A change in volume per atom of 1.17 %, within 0.09 %, is the target of this search among 11 indium-doped crystals. For each candidate, the change in volume per atom is obtained from a separate PET-OMAD-S calculation in UPET.

The following table lists the distance to the site's neighbours of every candidate, as known from earlier calculations.

```json
[
  {"candidate": "ZnAl4Pd", "crystal structure": "I222", "defect": "In-doped, −1.2% biaxial strain in the (100) plane, cell of 24 atoms", "mean distance to neighbours (Å)": 2.74},
  {"candidate": "Zn2SeS", "crystal structure": "P-4m2", "defect": "In-doped, cell of 32 atoms", "mean distance to neighbours (Å)": 2.49},
  {"candidate": "Si5Ge3", "crystal structure": "Cm", "defect": "In-doped, cell of 32 atoms", "mean distance to neighbours (Å)": 2.53},
  {"candidate": "SrHg", "crystal structure": "CsCl type", "defect": "In-doped, cell of 32 atoms", "mean distance to neighbours (Å)": 3.43},
  {"candidate": "SiGe3", "crystal structure": "P2/m", "defect": "In-doped, cell of 32 atoms", "mean distance to neighbours (Å)": 2.55},
  {"candidate": "ZnCu2GeS4", "crystal structure": "I-4", "defect": "In-doped, cell of 32 atoms", "mean distance to neighbours (Å)": 2.48},
  {"candidate": "SrCaZn4P4", "crystal structure": "C2/m", "defect": "In-doped, cell of 30 atoms", "mean distance to neighbours (Å)": 2.53},
  {"candidate": "La2Al6AgAu", "crystal structure": "P4mm", "defect": "In-doped, cell of 30 atoms", "mean distance to neighbours (Å)": 2.76},
  {"candidate": "MoSiC2", "crystal structure": "R3m", "defect": "In-doped, cell of 28 atoms", "mean distance to neighbours (Å)": 2.18},
  {"candidate": "Ti2CuS4", "crystal structure": "spinel", "defect": "In-doped, cell of 28 atoms", "mean distance to neighbours (Å)": 2.42},
  {"candidate": "ZnSnAs2", "crystal structure": "P-4m2", "defect": "In-doped, cell of 32 atoms", "mean distance to neighbours (Å)": 2.63}
]
```

Among indium-doped crystals, earlier results show that the change in volume per atom is mostly smaller where the distance to the site's neighbours is larger. The candidates are chosen with this in mind.

A first calculation is made for In-doped SrHg, yielding 0.45 %. A smaller distance to the site's neighbours is sought in the next candidate because the last result lies below the target. This leads to In-doped La2Al6AgAu, with 2.76 Å, which gives 1.21 %. With this result inside the tolerance, the crystal is identified as the one sought, after two runs.